Determination of the share of Pt replaced by Ni required for a target Young's modulus in PtAs2 (Pa-3)

The Young's modulus of PtAs2 (Pa-3) was calculated with the unnamed code at the PBEsol level for several values of the share of Pt replaced by Ni, until a value of 205.38 GPa was reached within 3.00 GPa. The search is limited to the values 0, 25, 50, 75 and 100 %, at which calculations can be performed.

At 50 %, a value of 198.56 GPa was obtained. The value was too low. To establish the direction of the change, a further run was carried out at 0 %, which gave 229.93 GPa. With the target between the values obtained at 0 % and 50 %, the setting 25 % was tried next, giving 214.58 GPa. No setting was found that meets the tolerance. The results for 25 % and 50 %, two neighbouring settings, lie on either side of 205.38 GPa. With 198.56 GPa, 50 % comes closest. Interpolating linearly between the two results gives an estimate of about 39 %.